**Finding a crystal with a given minimum direct gap among crystals that contain selenium**

The search ran over 14 crystals that contain selenium, looking for a minimum direct gap of 0.832 eV within 0.060 eV. Candidates were calculated one after another with r2SCAN in GPAW 26.7.0. From earlier calculations we already had the formation energy of each candidate, listed below.

| candidate | structure | formation energy (eV/atom) |
|---|---|---|
| ZrSe2 | P2_1/c | −1.48 |
| Cd3HgSe2S2 | Cm | −0.65 |
| TaCu3Se4 | I-42m | −0.45 |
| MgPbSe2 | R-3m | −1.02 |
| MgSe | rock salt | −1.46 |
| Zn2Pb3Se2S3 | Cm | −0.68 |
| InSe | I4/mcm | −0.56 |
| LiPSe2 | C2/m | −0.57 |
| Ge6Te5Se | Cm | −0.05 |
| Hg6TeSe3S2 | P2 | −0.21 |
| Sn3TeSeS | P3m1 | −0.35 |
| Zn4TeSeS2 | Cm | −0.81 |
| In6Se7 | P2_1/m | −0.64 |
| MgPb2Se2S | P3m1 | −0.91 |

Earlier results for crystals that contain selenium showed that those with a higher formation energy mostly had a smaller minimum direct gap. We used that to guide the choice.

We started with Hg6TeSe3S2, which gave 0.929 eV. It was too high, so we went for a crystal with a higher formation energy. That was Ge6Te5Se, at −0.05 eV/atom, and it came out at 0.825 eV. That result met the target, and we were done after two runs.